### Finding the biaxial strain in the (001) plane that gives Ge3SnTeSe3 (Pm) a chosen density

Using rVV10 in the unnamed code, we look for the biaxial strain in the (001) plane that brings the density of Ge3SnTeSe3 (Pm) to 5.25 g/cm³, within 0.01 g/cm³. You may choose only among 0, +0.8, +1.6 and +2.4 %, since no other settings can be run.

The first run, at 0 %, gives 5.33 g/cm³. At this point the value is too high. It is known that stretching a crystal usually lowers its density, so the search moves to +0.8 %. The result there is 5.27 g/cm³. The direction is right and the step too small. The next run, at +1.6 %, gives 5.21 g/cm³. Neither +0.8 % nor +1.6 % gives a result within the tolerance, although 5.25 g/cm³ lies between their results and no setting exists between them. Of the two, +0.8 % is closer, with 5.27 g/cm³. If we draw a straight line between the two results, it meets the target at about +1.07 %.